# A search of crystals of space group Pm for a specified minimum direct gap

We sought, among 10 crystals of space group Pm, a crystal with a minimum direct gap of 0.47 eV to within 0.06 eV. Candidates were calculated one after another with PBE using GPAW. The structures entering these calculations had been optimized with PBEsol.

The candidates and their previously known mean atomic mass are as follows.

| candidate | mean atomic mass (u) |
|---|---|
| Al4Ga4SbP7 | 45.34 |
| Rb2TaNbO6 | 54.08 |
| Na2TeH2O | 31.93 |
| Cd3HgSeS3 | 89.12 |
| Mg2ZnCdSe4 | 67.79 |
| Al4SeS3 | 35.38 |
| B6Sb2AsP3 | 39.69 |
| Al4Ga4SbAs7 | 64.56 |
| Ge5SnTe6 | 103.95 |
| Zn2AlGa2InO8 | 38.57 |

For crystals of space group Pm, earlier results indicate that the minimum direct gap is mostly smaller where the mean atomic mass is higher. The search made use of this relation.

1. The calculation for Ge5SnTe6, taken first, gives 0.28 eV.
2. As the result falls short of the target, we turned to a crystal with a lower mean atomic mass, namely Cd3HgSeS3 (89.12 u), which yields 0.49 eV.

This crystal thus satisfies the target of 0.47 eV within the tolerance and is the one sought.